We want to find, among 8 crystals of two elements, a crystal with a density of 4.9 g/cm³, allowing 0.2 g/cm³ either way. The density is calculated one candidate after another with PET-OMAD-S in UPET 0.3.1.

The mean atomic mass is already known for every candidate and is listed in the table below.

| candidate | structure | mean atomic mass (u) |
|---|---|---|
| Si2B13 | R-3m | 13 |
| SrSi2 | P6/mmm | 48 |
| CaC2 | I4/mmm | 21 |
| SbTe4 | P4/mcc | 126 |
| WS2 | P2_1/c | 83 |
| YAl | CsCl type | 58 |
| InP | wurtzite | 73 |
| MnFe | P4/mmm | 55 |

Earlier results for crystals of two elements show that those with a higher mean atomic mass mostly have a higher density, and we use this to guide the choice among the candidates. We start with YAl, for which the calculation gives 4.3 g/cm³. The value lies below the target, so the next candidate should have a higher mean atomic mass. We take InP, with 73 u, and obtain 4.8 g/cm³. This crystal is therefore the one we were looking for.